**Thickness of a hydrogen-capped film with (100) faces needed for a chosen electron affinity in SiGe (Pmma)**

We look for the thickness of a hydrogen-capped film with (100) faces at which SiGe (Pmma) has an electron affinity of 3.010 eV, within 0.030 eV. The runs use HSEsol in VASP 6.6.1. All crystal structures had been relaxed with PBEsol before these calculations. Calculations exist for 3.9, 5.9, 7.9 and 9.8 Å and for no other settings.

We start at 7.9 Å. The result is 3.163 eV. The value is too high, but the direction is not yet known. A second run at 3.9 Å gives 2.613 eV.

The target lies between the results at 3.9 Å and 7.9 Å. So we try 5.9 Å, between them. It gives 2.992 eV. The result meets the tolerance. We stop here.